Search for the share of Zn replaced by Mg that brings the density of ZnS (zinc blende) to 3.1 g/cm³, within 0.1 g/cm³, using WC calculations in GPAW. Only 0, 25, 50, 75 and 100 % can be run, and nothing else is available.

The first calculation, at 75 %, comes out at 2.5 g/cm³.

Result below target, direction not yet known. A further run at 50 % gives 3.1 g/cm³.

This is close enough to 3.1 g/cm³, so the search ends here, after two runs.